We want the pressure at which MgZrAl2O6 (R32) has a change in volume per atom of -2.964 %, to within 0.100 %. The runs use PET-OMat-S in UPET 0.3.1. The available settings are 1.5, 3, 4.5 and 6 GPa. There are no runs at any other setting.

We start at 4.5 GPa. That gives -2.304 %.

Too high, and one run alone gives no direction. At 1.5 GPa the result is -0.805 %.

A linear estimate from the last two runs gives about 5.8 GPa. The closest available setting is 6 GPa, and it gives -3.001 %.

That meets the target of -2.964 % within the tolerance, which ends the search.